Finding a crystal with a given formation energy among crystals that contain lead

We had 13 crystals that contain lead and wanted one with a formation energy of -0.584 eV/atom, give or take 0.100 eV/atom. Each candidate took its own PBEsol calculation in GPAW 26.7.0, one after the other.

The mean atomic mass of every candidate was already known and was listed as follows.

| candidate | structure | mean atomic mass (u) |
|---|---|---|
| La2ZrPbO6 | P2_1/c | 67.2 |
| SnPb3Te4 | Pm-3m | 156.3 |
| CaZrTiPbO6 | Amm2 | 48.2 |
| PbSnS2 | R-3m | 97.5 |
| Zn2SnPbSb2As2 | C2 | 106.3 |
| HgMo4Pb | C2/m | 131.9 |
| HgSnPb2Te3Se | Pm | 149.4 |
| CaZr2PbO6 | R3m | 52.6 |
| Ag3Au3Pb2 | R3m | 166.1 |
| Pb3Te2Se | P-6m2 | 159.3 |
| Pb3SeS2 | Immm | 127.4 |
| ZrV2PbO6 | Fm-3m | 49.6 |
| TiSnPb2O6 | I4/m | 67.7 |

Earlier work on crystals that contain lead had shown that a higher mean atomic mass mostly meant a higher formation energy, so we chose accordingly.

We started with TiSnPb2O6, which gave -1.906 eV/atom. With the result below the target, we chose Zn2SnPbSb2As2, which had a higher mean atomic mass at 106.3 u, and got 0.000 eV/atom. The linear estimate from the last two results gave a mean atomic mass of about 94.5 u for the target. Nearest among the rest was PbSnS2, at 97.5 u, with a result of -0.506 eV/atom. That matched -0.584 eV/atom, which made this the crystal we had been after.